For Mg5ZnS6 (C2/m), which strain along [100] under uniaxial stress brings the transverse strain to -0.25 %? We accept a result within 0.05 %. Calculations are done with SevenNet-0, using SevenNet. Runs are possible only at -2, -1, +1 and +2 %.

At -2 %, the first run gives 0.57 %. We try -1 % next, because the value is too high and a crystal that is stretched in one direction usually shrinks across it. The run gives 0.28 %. The last two runs define a straight line. It meets the target at roughly +0.8 %. At +1 %, the nearest setting, we get -0.26 %. The tolerance is met, and no further run is needed.